Selecting among crystals of space group Immm that contain oxygen a crystal with a chosen band gap

Here we search 8 crystals of space group Immm that contain oxygen for one with a band gap of 3.63 eV, accepting a deviation of 0.03 eV. The calculations, made one candidate at a time, use HSE06 in VASP. The following table gives the volume per atom for every candidate. These values were obtained in earlier calculations.

```json
[
  {"candidate": "TiSn3O8", "volume per atom (Å³)": 11.62},
  {"candidate": "GaO", "volume per atom (Å³)": 13.53},
  {"candidate": "ZrSn3O8", "volume per atom (Å³)": 12.27},
  {"candidate": "Ti3SnO8", "volume per atom (Å³)": 10.76},
  {"candidate": "Hf3PbO8", "volume per atom (Å³)": 12.73},
  {"candidate": "Zr3SnO8", "volume per atom (Å³)": 12.62},
  {"candidate": "AlO", "volume per atom (Å³)": 12.55},
  {"candidate": "HfPb3O8", "volume per atom (Å³)": 13.46}
]
```

Among crystals of space group Immm that contain oxygen, a larger volume per atom has mostly gone together with a smaller band gap in earlier results. This helps us decide which candidate to try next.

For the first run we choose GaO, and obtain 3.01 eV.

We are below the target, so we look for a smaller volume per atom. The choice falls on Hf3PbO8, with 12.73 Å³, which gives 3.09 eV.

This is too low, so we next choose a crystal with a smaller volume per atom: ZrSn3O8, whose volume per atom is 12.27 Å³. It gives 3.62 eV.

This crystal meets the target within the tolerance, which concludes the search.